Target longitudinal speed of sound within crystals that contain bismuth: candidate search

The longitudinal speed of sound is calculated with PBEsol in GPAW for one candidate at a time, until one of 11 crystals that contain bismuth gives 5.14 km/s within 0.07 km/s.

Values of mean nearest-neighbour distance already calculated for the candidates are collected in the following table.

| candidate | structure | mean nearest-neighbour distance (Å) |
|---|---|---|
| Mg3Bi | Cu3Au type | 3.2230 |
| CsBiO3 | cubic perovskite | 2.3409 |
| BiSb | R3m | 2.9990 |
| NaLi5Bi2 | P3m1 | 2.8260 |
| BaLiBi | P-6m2 | 3.1010 |
| VFeBi | half-Heusler | 2.5397 |
| CsKBi2O6 | Fm-3m | 2.3082 |
| Li6BiAs | P4/mmm | 2.7424 |
| TiCoBi | half-Heusler | 2.5758 |
| Mg3BiAs | C2/m | 2.7380 |
| Sr6BiSbN2 | Fm-3m | 2.7939 |

Earlier results for crystals that contain bismuth show that those with a larger mean nearest-neighbour distance mostly have a lower longitudinal speed of sound. This is used to guide the choice of candidates. First, Mg3BiAs is calculated. Its longitudinal speed of sound is 3.81 km/s. The result is too low. CsBiO3, whose mean nearest-neighbour distance is smaller at 2.3409 Å, follows and gives 4.74 km/s. Since the value is too low, CsKBi2O6 is calculated next for its smaller mean nearest-neighbour distance of 2.3082 Å. The result is 5.18 km/s. This crystal is therefore the one that was sought, and the search ends.